Question: at which pressure does the Fermi velocity of InBSbAs (R3m) reach 8.99 ×10⁵ m/s, within 0.03 ×10⁵ m/s? Calculations with PBE in VASP 6.6.1 answer it. The structures were relaxed beforehand with PBEsol, a different method. Settings are limited to 0, 1, 2 and 3 GPa.

Starting at 0 GPa gives 8.76 ×10⁵ m/s.

The opening run took the outermost setting and fell short of the target. This leaves a single direction open. Moving to 1 GPa gives 8.99 ×10⁵ m/s.

The target, 8.99 ×10⁵ m/s, is reached within tolerance, so the search ends here after two runs.